The question is at which share of K replaced by Rb the band gap of K3Ta3B2O12 (P-62m) reaches 4.118 eV, within 0.006 eV. This can be answered with calculations using mBJ in VASP. Before these calculations, the structures had been relaxed with a different method, PBEsol. Only the following settings can be run: 0, 33.3, 66.7 and 100 %.

A first run at 100 % comes out at 3.997 eV. The first run used a setting at one end of the range, and its value came out too low. That leaves only the settings on one side, so the next run uses 66.7 %. It gives 4.029 eV.

The last step went the right way but not far enough, so the next run is at 0 %, further on. It gives 4.114 eV. That counts as a match for the target, and the search is finished after three runs.